This search asks which of 14 crystals of space group I-4m2 reaches a formation energy of -3.074 eV/atom, within 0.100 eV/atom. We use MACE-MPA-0+D3(BJ) in MACE 0.3.16 and calculate one candidate at a time.

Earlier calculations already give the mean nearest-neighbour distance of each candidate, as listed in the following table.

| candidate | mean nearest-neighbour distance (Å) |
|---|---|
| LaTaSi2O8 | 1.7490 |
| In5SbAs2P2 | 2.6242 |
| HfGeSn2O8 | 1.9437 |
| Al4GaP5 | 2.3569 |
| Ge2CO2 | 1.8633 |
| CdHg4Te5 | 2.8391 |
| ZrSiO4 | 1.8374 |
| AlGa2N3 | 1.9201 |
| RbAlH4 | 1.8350 |
| Zr2TiSiO8 | 1.7961 |
| ZrHfSe4 | 2.6365 |
| Ga3AsP2 | 2.3817 |
| YScAl2N4 | 2.0313 |
| Hg5SeS4 | 2.5810 |

Earlier results for crystals of space group I-4m2 show that those with a larger mean nearest-neighbour distance mostly have a higher formation energy. We used this to guide our choice of candidates. First we calculate Ga3AsP2, which gives -0.377 eV/atom. We need to bring the value down, so the next crystal should have a smaller mean nearest-neighbour distance. We pick LaTaSi2O8 (1.7490 Å) and get -3.080 eV/atom. With this result the crystal meets the requirement, and the search stops.